The task is to find the biaxial strain in the (010) plane that brings the volume per atom of HfTiNb2O8 (Cmm2) to 11.88 Å³, within 0.04 Å³. Each run is a PBEsol calculation in VASP. Runs are available only at 0, +1.5, +3 and +4.5 %.

First run: at 0 %, the result is 11.57 Å³. At this point the value is too low. A known fact helps here: stretching a crystal usually gives it more volume. It points the search toward +3 %. The value for +3 % is 12.13 Å³.

A linear estimate from the last two runs points to about +1.7 %. The closest setting we can use is +1.5 %. The result there is 11.85 Å³. That result is close enough to the target of 11.88 Å³. The search stops here.